We search 8 films with (010) faces for one with a band gap of 3.448 eV. A deviation of up to 0.100 eV is accepted. Each candidate is calculated in turn with r2SCAN in the unnamed plane-wave code. We already have the mean nearest-neighbour distance of each candidate from earlier calculations. The values are as follows.

```
candidate      crystal structure    film  mean nearest-neighbour distance (Å)
ZrHfTiN3(010)               Imm2   9.0 Å                               2.1366
Sr2ZnBiP(010)             P2_1/m   4.5 Å                               2.5525
MgGeP2(010)               Pna2_1  16.3 Å                               2.3497
SiGeO4(010)               P2_1/c   6.6 Å                               1.7531
Th2SiGe(010)              Pmc2_1  11.7 Å                               2.8699
LaSbO4(010)                 Pbcn  19.4 Å                               2.0319
MgZn3O4(010)                  Cm   8.1 Å                               1.9164
NiSb2(010)                  Pnnm   6.3 Å                               2.4960
```

Earlier results for films with (010) faces help here. In them, mean nearest-neighbour distance and band gap mostly move in opposite directions. The choice of candidate follows from this. SiGeO4(010) is the first candidate. It gives a band gap of 3.831 eV. This result is too high. A crystal with a larger mean nearest-neighbour distance is tried next. That is LaSbO4(010), with a mean nearest-neighbour distance of 2.0319 Å. It gives 3.469 eV. The value meets the target of 3.448 eV. The search ends with this crystal.